**Finding the biaxial strain in the (0001) plane that gives Ti3Co3SiGe2 (P-62m) a chosen mean nearest-neighbour distance**

This section looks for the biaxial strain in the (0001) plane at which the mean nearest-neighbour distance of Ti3Co3SiGe2 (P-62m) comes to 2.415 Å (to within 0.002 Å). The calculations use PBEsol in VASP. Only the settings -4.5, -3, -1.5 and 0 % are available for calculation.

We begin at 0 %, which gives 2.420 Å.

As things stand the result is too high. We know that stretching a crystal usually moves its atoms apart, and this points towards -3 %. That setting gives 2.398 Å.

The target lies between the results at -3 % and at 0 %, so the next run is at -1.5 %, between the two. It gives 2.414 Å.

This is within the tolerance of the target, and the search is complete.

The following table summarises each run in turn, in the order in which the calculations were done.

```json
[
  {"strain (%)": 0, "mean nearest-neighbour distance (Å)": 2.420},
  {"strain (%)": -3, "mean nearest-neighbour distance (Å)": 2.398},
  {"strain (%)": -1.5, "mean nearest-neighbour distance (Å)": 2.414}
]
```